**Which of the crystals of space group P3m1 has the wanted maximum zone-centre phonon frequency without LO shift**

MACE-MPA-0 calculations in MACE are used to find, among 10 crystals of space group P3m1, one with a maximum zone-centre phonon frequency without LO shift of 370.3 cm⁻¹. A result within 20.0 cm⁻¹ counts as a match. Candidates are calculated one by one. The mean nearest-neighbour distances of the candidates come from earlier calculations. They are as follows.

```
candidate   mean nearest-neighbour distance (Å)
MgSnPbSe3                                 2.926
ScCuTe2                                   2.666
ScAl5N6                                   1.924
GaInBi2                                   2.819
Pt3Ir5Si4                                 2.434
Ta3Nb4WC4                                 2.182
SiGe3Sn2                                  2.529
CuAgIrMo                                  2.693
Mg3Cd5SeS7                                2.529
CuAgSnBi                                  2.745
```

The choice is guided by earlier results for crystals of space group P3m1. In these, a larger mean nearest-neighbour distance mostly comes with a lower maximum zone-centre phonon frequency without LO shift.

Starting with Ta3Nb4WC4 gives 605.9 cm⁻¹. This is too high. A crystal with a larger mean nearest-neighbour distance is next: SiGe3Sn2, with 2.529 Å. It gives 304.3 cm⁻¹. The last two points, joined by a straight line, reach the target near a mean nearest-neighbour distance of 2.453 Å. Pt3Ir5Si4 is the nearest candidate left (2.434 Å). It gives 358.4 cm⁻¹. This crystal is the match. The search took three runs.